The aim of this part is to find the thickness of a film with (10-10) faces at which the work function of TiNbAlC (P-3m1) reaches 4.3 eV, to within 0.1 eV, using PBE calculations in CP2K. These calculations start from crystal structures which had been relaxed with PBEsol beforehand. Only the settings 5.3, 8, 10.6 and 13.3 Å were available for the runs.

I started with a run at 8 Å, which gives 3.9 eV. This is too low, and one run alone does not show which way to go, so a second run was made at 10.6 Å, which gives 3.8 eV. Because the last step was in the wrong direction, 5.3 Å, on the opposite side, was tried next, and it gives 4.3 eV. As this falls within the allowed deviation from 4.3 eV, the search stopped here, having taken three runs in total.